### Tuning the biaxial strain in the (001) plane to reach a chosen mean nearest-neighbour distance in La2ScAlO6 (I4/m)

Here is the question. At which biaxial strain in the (001) plane does the mean nearest-neighbour distance of La2ScAlO6 (I4/m) reach 2.033 Å, within 0.001 Å? We answer it with PBEsol calculations in VASP. Nothing between the listed points is computed. The available settings are 0, +1, +2 and +3 %.

The first run is at 0 %. It gives 2.030 Å.

Right now we are too low. From physics, stretching a crystal usually moves its atoms apart. So the next run should use +2 %. That run gives 2.037 Å.

From a straight line through the last two runs, the target sits at roughly +0.9 %. Running at +1 %, the closest option, gives 2.033 Å.

That result falls inside the tolerance. The search ends here, with three runs in total.

The table below lists every run described so far. They appear in the order in which they were done.

```json
[
  {"strain (%)": 0, "mean nearest-neighbour distance (Å)": 2.030},
  {"strain (%)": 2, "mean nearest-neighbour distance (Å)": 2.037},
  {"strain (%)": 1, "mean nearest-neighbour distance (Å)": 2.033}
]
```